Tuning the pressure of ScAl3 (Cu3Au type) by varying the isotropic strain

We sought the isotropic strain at which the pressure of ScAl3 (Cu3Au type) reaches -6.6 GPa, within 0.3 GPa. The pressure was calculated with PBEsol in the unnamed code. Only +0.6, +1.2, +1.8, +2.4 and +3 % are available as settings for the runs.

Starting at +2.4 %, we obtain -5.6 GPa. It is known that compressing the lattice raises the pressure. The result so far was too high, so the next setting was +3 %. This gave -6.7 GPa. The search stops here, since the result matches -6.6 GPa within the tolerance. From interpolation between the runs, we estimate that -6.6 GPa is met exactly at about +2.945 %.